Problem: for WSe2 (P6_3/mmc), which shear strain between [1-100] and [11-20] brings the mean nearest-neighbour distance to 2.5736 Å within 0.0010 Å? Each trial is an rVV10 calculation in the unnamed code. The search is restricted to 0, +2.25, +4.5 and +6.75 %, since no other settings can be run.

At +6.75 %, the first run gives 2.5486 Å.

Too low already at the end setting: this leaves only the settings on one side. Trying +2.25 % next gives 2.5650 Å.

A straight line through the last two runs reaches the target at about -0.1 %. The nearest available setting is 0 %, which gives 2.5734 Å.

Close enough to 2.5736 Å, within the tolerance. Done.